The aim is a strain normal to the plane of -1.08 % for Sn2TeSeS2 (P3m1), within 0.20 %, by changing the biaxial strain in the (0001) plane. Each setting was calculated with PBE+D3, using CP2K. Since the calculations can only be done at -2, -1, +1 and +2 %, the question really comes down to which of these settings gets closest.

At -1 %, the starting point, the result is 1.06 %. The current result is too high, and a crystal that is stretched in a plane usually gets thinner across it. Putting those two together, the next setting to try was +2 %. It gave -2.37 %.

Drawing a straight line through the last two results puts the target at roughly +0.9 %. The closest setting I could use is +1 %, and it gives -1.12 %. This result is within the tolerance, which ends the search.

Here are the same runs again as a table, in the order they were done.

| strain (%) | normal strain (%) |
|---|---|
| -1 | 1.06 |
| 2 | -2.37 |
| 1 | -1.12 |